# Which of the crystals that contain iridium has the wanted net spin moment per atom

Question: which of 11 crystals that contain iridium has a net spin moment per atom of 0.4 μB, within 0.1 μB? Method: PBEsol in VASP, one candidate per run. Below is the density of states near the Fermi level for every candidate. These values were calculated earlier.

```
candidate,DOS within 0.2 eV of the Fermi level (states/eV per atom)
Ga4CoIr3 (Im-3m),0.406
Co2NiIr (P2_1/m),1.284
AuIr (WC type),1.384
Ni3Ag4Ir (R3m),1.080
Co2PtIr (I-4m2),1.492
Al3CoNiIr (P3m1),0.653
CrFeIr4Ge2 (R-3m),0.903
Al4Co2NiIr (P4/mmm),0.423
Co5NiIr2 (C2/m),1.268
AlCoNiIr (Pmmm),1.219
Mn2Ir7 (P-31m),1.003
```

The choice is guided by earlier results for crystals that contain iridium. In these, a higher density of states near the Fermi level mostly comes with a larger net spin moment per atom. The first run is for Al3CoNiIr. Its net spin moment per atom is 0.0 μB. Below the target. The search turns to Mn2Ir7, whose density of states near the Fermi level is 1.003 states/eV per atom, a higher value. Its result is 0.3 μB. This crystal is the match. The search took two runs.